### How the biaxial strain in the (0001) plane was adjusted to set the density of NbNiS4 (P-6m2)

We searched for the biaxial strain in the (0001) plane at which NbNiS4 (P-6m2) had a density of 4.19 g/cm³, allowing a deviation of 0.01 g/cm³. All runs used vdW-DF-cx in Quantum ESPRESSO. We could only run calculations at -1.2, 0, +1.2 and +2.4 %, so we limited the search to these settings.

We started at 0 % and got 4.38 g/cm³.

At this point the value was too high. We knew that stretching a crystal usually lowers its density, so we chose +2.4 % as the next setting, on the side that this pointed to. It gave 4.19 g/cm³.

The run at +2.4 % gave 4.19 g/cm³, which met the target. In total we made two runs.